Minimum direct gap as a selection criterion for crystals of space group R3m

This entry seeks a crystal with a minimum direct gap of 1.25 eV, within 0.04 eV, among 9 crystals of space group R3m. Each candidate is calculated in turn with PBEsol, using the unnamed plane-wave code.

The following table gives, for each candidate, the formation energy as found in earlier calculations.

| candidate | formation energy (eV/atom) |
|---|---|
| Al5B2Sb2As5 | -0.16 |
| MgPb3Te2Se2 | -0.57 |
| Ga4In3P7 | -0.29 |
| Al2In3As5 | -0.27 |
| MgAl4As4Se | -0.57 |
| Ti2Pt2SiGe | -0.94 |
| Mg2Cd2HgTe5 | -0.51 |
| MgZn4S5 | -0.94 |
| YSc3InN5 | -1.53 |

In earlier results for crystals of space group R3m, those with a higher formation energy have mostly shown a smaller minimum direct gap. The search makes use of this.

1. The first calculation, for MgPb3Te2Se2, yields 0.52 eV.
2. With the result below the target, Ti2Pt2SiGe follows, having a formation energy of -0.94 eV/atom, which is lower. Its result is 1.20 eV.
3. The value lies below the target, so YSc3InN5, whose formation energy of -1.53 eV/atom is lower, is calculated next, giving 1.26 eV.

This crystal meets the target within the tolerance and is the one sought, found after three runs.